**Screening crystals of space group P3m1 that contain arsenic by band gap**

I wanted to find, among 8 crystals of space group P3m1 that contain arsenic, one with a band gap of 0.38 eV give or take 0.04 eV. Each candidate was calculated in turn with WC in Elk. I took the crystal structures from an earlier relaxation with r2SCAN and did not relax them again. I started from the mean atomic mass, which is known for all candidates:

| candidate | mean atomic mass (u) |
|---|---|
| AlInAsP | 61.9 |
| InB2As2P | 52.9 |
| GaB2As2P | 45.4 |
| Al3AsP2 | 36.3 |
| AlInAs2 | 72.9 |
| Al3Bi2As | 95.6 |
| In2AsP | 83.9 |
| GaInAs2 | 83.6 |

For crystals of space group P3m1 that contain arsenic, earlier results show that those with a higher mean atomic mass mostly have a smaller band gap, so I used that to guide the choice.

1. The first run, on InB2As2P, gives 0.00 eV.
2. The value is too low, so Al3AsP2 is tried next for its lower mean atomic mass of 36.3 u. It gives 1.24 eV.
3. Linearly, the last two results point to a mean atomic mass of about 47.8 u. The nearest remaining crystal is GaB2As2P with 45.4 u. It comes out at 0.56 eV.

After three runs, I have to stop here without a match. Going by the results so far and the rule I used to choose candidates, the crystal I'm after should have a mean atomic mass between 45.4 u and 52.9 u, but none of the candidates I haven't tried yet falls in that range. The closest I got was 0.56 eV for GaB2As2P.